We want the strain along [110] under uniaxial stress at which K2TaSbO6 (P4/mmm) has a minimum direct gap of 1.150 eV, give or take 0.020 eV. To find it we run PBEsol calculations with SIESTA 5.4.2. The geometries used here come from an earlier relaxation with r2SCAN. Now, runs can be done at 0, +1, +2 and +3 %, but not at any other setting.

Beginning at 0 %, the result is 1.256 eV.

The first run lay at the limit of the available settings, and its value is too high. Of the settings left, +1 % is taken next. The result is 1.156 eV. That is within the tolerance of the target, so the search stops here.